# Matching a target density of states near the Fermi level within a set of crystals of space group R-3c

Among 9 crystals of space group R-3c, the goal is a density of states near the Fermi level of 0.53 states/eV per atom, within 0.02 states/eV per atom. Candidates are calculated individually with PBE using SIESTA.

Each candidate's mean atomic mass is known beforehand and shown below.

| candidate | mean atomic mass (u) |
|---|---|
| Zr3O | 72 |
| Zr3N2 | 60 |
| RuH3 | 26 |
| FeCO3 | 23 |
| V2O3 | 30 |
| LiWO3 | 48 |
| LiOsO3 | 49 |
| ScTiO3 | 28 |
| ZnWO3 | 59 |

To choose the next candidate, it helps that for crystals of space group R-3c a higher mean atomic mass has mostly gone with a lower density of states near the Fermi level in earlier results.

First up is V2O3, and its density of states near the Fermi level is 0.80 states/eV per atom. This is too high. Going to a higher mean atomic mass leads to ZnWO3, at 59 u, which gives 0.44 states/eV per atom. Fitting a straight line to the last two results suggests a mean atomic mass of about 52 u. Among the remaining candidates, LiOsO3 (49 u) is nearest, and it gives 0.54 states/eV per atom. That is within tolerance, so this crystal is the answer to the search.